This example searches 15 crystals that contain gold for a formation energy of -0.42 eV/atom, within 0.02 eV/atom. Using UPET 0.3.1 with PET-OMat-S, we calculate the candidates one by one.

The following table shows the volume per atom of the candidates, as found in earlier calculations.

| candidate | structure | volume per atom (Å³) |
|---|---|---|
| BaZrAl4Au4 | P4mm | 20.8 |
| NiAu3Sn4 | P2/m | 22.0 |
| Cu2AuAsS4 | P-42m | 20.0 |
| InAu | P4/mmm | 21.4 |
| InNiAu | P6_3/mmc | 17.1 |
| InAu2PdSn4 | P2/m | 24.5 |
| MgAu | NiAs type | 21.4 |
| Cu2AuBi3 | P-3m1 | 23.4 |
| CoCuAuSn | P3m1 | 17.5 |
| NiCuAu2Sn2 | Immm | 18.2 |
| LaZnAuBi2 | P3m1 | 30.7 |
| Cu2Au | cubic Laves | 13.8 |
| CuAuBr2 | P3m1 | 26.2 |
| Cu3Au3Sn2 | P-6m2 | 17.5 |
| NiAuPd2 | P3m1 | 15.0 |

In earlier results for crystals that contain gold, the volume per atom and the formation energy have mostly moved in opposite directions, so that a larger volume per atom usually means a lower formation energy. We follow this pattern when choosing the next candidate.

1. We begin with Cu2Au. Its formation energy comes out as 0.01 eV/atom.
2. This is too high, so a crystal with a larger volume per atom comes next: NiAu3Sn4, with 22.0 Å³. It gives -0.20 eV/atom.
3. A straight line through the last two results puts the target at a volume per atom of about 30.6 Å³. Of the remaining candidates, LaZnAuBi2 comes nearest, with 30.7 Å³, and gives -0.43 eV/atom.

Since the result lies within the tolerance of the target, this is the crystal we were searching for.